A search among crystals of space group F-43m that contain palladium for a given volume per atom

Among 9 crystals of space group F-43m that contain palladium, the target is a volume per atom of 15.1 Å³ to within 0.1 Å³. Calculations use LDA in GPAW and treat one candidate at a time.

Already available is the mean atomic mass of every candidate, as shown below.

<table>
<tr><th>candidate</th><th>mean atomic mass (u)</th></tr>
<tr><td>LiMgPdSn</td><td>64.09</td></tr>
<tr><td>Li2GaPd</td><td>47.51</td></tr>
<tr><td>InAgAuPd</td><td>131.52</td></tr>
<tr><td>Li2InPd</td><td>58.78</td></tr>
<tr><td>Co4NiPdS8</td><td>46.95</td></tr>
<tr><td>Li2AlPd</td><td>36.82</td></tr>
<tr><td>Li2PdSb</td><td>60.52</td></tr>
<tr><td>MgAgPdSn</td><td>89.33</td></tr>
<tr><td>MgCuPdSn</td><td>78.25</td></tr>
</table>

Earlier results show a trend for crystals of space group F-43m that contain palladium. Those whose mean atomic mass is higher mostly have a larger volume per atom, and this guides the selection. First, MgAgPdSn is calculated. Its volume per atom is 16.9 Å³. Since the value is above the target, the next candidate has a lower mean atomic mass: Li2GaPd at 47.51 u, giving 13.1 Å³. A linear estimate from the last two results points to a mean atomic mass near 69.52 u. The closest remaining candidate is LiMgPdSn, at 64.09 u, with 16.0 Å³. Joining the last two results by a straight line gives a mean atomic mass of roughly 58.94 u. Among those left, Li2InPd is nearest at 58.78 u. It yields 15.1 Å³. This value matches the target of 15.1 Å³ within the tolerance, so the search ends with this crystal.